For ScTlS2 (P6_3/mmc), we search for the biaxial strain in the (0001) plane that gives a minimum direct gap of 1.808 eV, with a tolerance of 0.010 eV. The calculations use r2SCAN in the unnamed plane-wave code. The crystal structures had been relaxed with PBEsol before these calculations. The available settings are -1, 0, +1 and +2 %. Nothing in between can be computed.

The first setting is −1 %, which gives 1.963 eV.
The first run, at the outermost setting, gave a value that is too high. With that, the search can only move in one direction. Next comes +1 %, with a result of 1.805 eV.
This value is close enough to the target, and we stop after two runs.